We have 13 crystals of space group R3m and want one with a net spin moment per atom of 0.743 μB, give or take 0.050 μB. Each candidate gets its own PBEsol calculation in SIESTA 5.4.2. Earlier work has calculated the mean nearest-neighbour distance for all candidates. The table lists them.

```
candidate,mean nearest-neighbour distance (Å)
MnCdTe2,2.7301
MgMnTe2,2.7299
Hf2Ti2N3,2.1580
CrAgTe2,2.7163
AlWMo3S8,2.3163
CrAgS2,2.3804
AlFeAs2O6,1.8763
AlFeAs2S6,2.2909
CoCu2Ag3Sn2,2.7084
HfVSiC,2.2352
MnCdS2,2.4206
MnCdSe2,2.5481
CoNi4AgSn2,2.5185
```

Among crystals of space group R3m, a larger mean nearest-neighbour distance mostly goes with a larger net spin moment per atom, according to earlier results. The search uses this to pick its next candidate. The first candidate is CoNi4AgSn2, and its net spin moment per atom comes out at 0.135 μB. To raise the value, we try MnCdTe2, with a mean nearest-neighbour distance of 2.7301 Å, which is larger. It returns 1.250 μB. A straight line through the last two results puts the target at a mean nearest-neighbour distance of about 2.6339 Å. Of the remaining candidates, CoCu2Ag3Sn2 comes nearest with 2.7084 Å, and it gives 0.184 μB. The result falls short. The next candidate, MgMnTe2, has a larger mean nearest-neighbour distance of 2.7299 Å and yields 1.250 μB. Too high. We turn to CrAgTe2, whose mean nearest-neighbour distance is smaller at 2.7163 Å, and obtain 0.755 μB. This crystal fits the target, and the search finishes after five runs.